## Adjusting biaxial strain in the (001) plane to obtain a given volume per atom for Fe2Co3Ni3 (P-4m2)

For Fe2Co3Ni3 (P-4m2), we seek the biaxial strain in the (001) plane that brings the volume per atom to 10.160 Å³, allowing a deviation of 0.008 Å³. The values come from unnamed-code calculations with LDA. Calculations are available at -1, -0.5, 0, +0.5 and +1 % and at no other settings.

The search opens with a run at 0 %, which gives 10.197 Å³. With the current result too high, the next step follows from the fact that stretching a crystal usually gives it more volume. That step is -0.5 %, and its value is 10.156 Å³. Here the result agrees with the target of 10.160 Å³ to within the tolerance, and the search closes after two runs. If the runs are interpolated, the setting for exactly 10.160 Å³ comes out at about -0.451 %.